Which of the crystals that contain selenium has the desired density?

The question is which of 16 crystals that contain selenium has a density of 6.26 g/cm³, within 0.10 g/cm³. The density was calculated for one candidate at a time, with vdW-DF-C09 in SIESTA 5.4.2. Below, the candidates are listed with their mean atomic mass, known in advance.

\begin{tabular}{lrr}
\hline
candidate & structure & mean atomic mass (u) \\
\hline
VMoSe5 & I4mm & 77.4 \\
Sb4Te5Se & Cm & 120.4 \\
GaSb3Te2Se4 & Cm & 100.6 \\
BaSrSeO & P4/mmm & 80.0 \\
Sb2Se3 & P-3m1 & 96.1 \\
Bi2Sb2Se3 & R-3m & 128.3 \\
GaSe & P6\_3/mmc & 74.3 \\
ZrHf2Se3S3 & Cm & 86.8 \\
ZnHgSeS & P3m1 & 94.3 \\
MgSe & zinc blende & 51.6 \\
LiMo3Se6 & P-3m1 & 76.9 \\
ZrGaIn7Se7 & P3m1 & 94.8 \\
GeBiSbSe4 & I-4m2 & 102.8 \\
InBiTeSe2 & R3m & 121.9 \\
MgZnCd2Se4 & Cm & 78.8 \\
ZnAg2GeTe2Se2 & P1 & 95.9 \\
\hline
\end{tabular}

Earlier results for crystals that contain selenium show that those with a higher mean atomic mass mostly also have a higher density, and this is used to guide the choice of candidates.

For the first candidate, ZrGaIn7Se7, the density comes out as 5.67 g/cm³.

Too low, so GeBiSbSe4 was next, as its mean atomic mass of 102.8 u is higher. The result was 6.27 g/cm³.

The result agrees with 6.26 g/cm³, which identifies this crystal as the one sought.